Target change in volume per atom for TiAl3 (I4/mmm): a search over pressure

I search for the pressure that brings the change in volume per atom of TiAl3 (I4/mmm) to −1.27 % ± 0.20 %, calculating with LDA in GPAW. I can run calculations only at the following settings: 1.5, 3, 4.5 and 6 GPa.

The first run, at 4.5 GPa, gives −3.51 %. The value is below the target. To find the direction, I run a second point at 1.5 GPa, which gives −1.24 %.

It matches the target of −1.27 % within the tolerance. Search complete. I estimate by interpolation that exactly −1.27 % corresponds to about 1.54 GPa.